Screening crystals that contain cadmium by band gap

This search runs through 10 crystals that contain cadmium, one calculation at a time, until one has a band gap of 0.830 eV, within 0.040 eV. All calculations use LDA (VWN) in FLEUR. These calculations start from structures that had already been relaxed, using HSE06 rather than the method applied here.

To guide the choice, the table below gives the mean atomic mass of each candidate, which is known in advance.

```
candidate,mean atomic mass (u)
CdPb2SeS2 (P-3m1),112
CdHgS2 (R3m),94
CdTe (zinc blende),120
Cd2SiGeP4 (I-4),56
Cd2SnO4 (Pbam),58
AlCd2AgSe4 (I-42m),84
CdSe (wurtzite),96
CdSiP2 (I-42d),51
CdS (zinc blende),72
LiAlCd2Se4 (I-42m),72
```

Previous results for crystals that contain cadmium point to a pattern. Those with a higher mean atomic mass tend to have a smaller band gap, and this pattern steers the search. The first candidate is CdTe, whose band gap comes out at 0.397 eV. Too low, so we move to a lower mean atomic mass. The choice is CdSe, whose mean atomic mass is 96 u, and its result is 0.322 eV. The rule of thumb does not hold for CdSe, whose result moved away from the target. Other things besides the mean atomic mass matter, so the search continues. Since the value falls short, the search moves to CdS, whose mean atomic mass of 72 u is lower. It gives 0.805 eV. This result is within the tolerance, and so this crystal is the answer to the search.